Selecting a crystal by volume per atom from a set of crystals of space group Amm2

We want to find, among 13 crystals of space group Amm2, a crystal with a volume per atom of 27.772 Å³, allowing 0.600 Å³ either way. The volume per atom is calculated one candidate after another with PET-OMat-S in UPET. Before any calculation, the mean atomic mass of all candidates is known. It is listed below.

| candidate | mean atomic mass (u) |
|---|---|
| Cu2ZnSnSe4 | 78 |
| Fe3CoCuPd | 66 |
| PdRuSi | 79 |
| Ca2GeSn | 68 |
| KScSn2O6 | 42 |
| TiNbAl3NiRu4 | 68 |
| YbBiSb | 168 |
| TaNb2N3 | 68 |
| FeNiCu5Pt | 78 |
| CuAuPt4Sn2 | 160 |
| TiNbAl3RhRu4 | 73 |
| Co3NiSn2 | 79 |
| Ti2Co3Ni | 55 |

Earlier results for crystals of space group Amm2 show that those with a higher mean atomic mass mostly have a larger volume per atom, and we use this to guide the choice among the candidates.

The search opens with TiNbAl3RhRu4, whose volume per atom is 14.389 Å³. That falls short, so we pick a candidate with a higher mean atomic mass, namely CuAuPt4Sn2 (160 u), which yields 16.818 Å³. This is too low, so we turn to a crystal with a higher mean atomic mass: YbBiSb, whose mean atomic mass is 168 u. It gives 28.105 Å³. We have therefore found the crystal we were looking for, after three runs in total.